Finding the pressure that gives As2Se3 (C2/m) the wanted mean nearest-neighbour distance

To find out at which pressure the mean nearest-neighbour distance of As2Se3 (C2/m) equals 2.470 Å within 0.001 Å, a series of HSE06+D3 runs was made in VASP 6.6.1. The available runs cover 0, 1.5, 3 and 4.5 GPa, and nothing in between or beyond.

We start at 0 GPa, which gives 2.457 Å.

At the end of the range, the first run gave a value that is too low. That leaves settings on one side only. Next is 3 GPa, which gives 2.469 Å.

That counts as a match for the target, and the search ends here after two runs.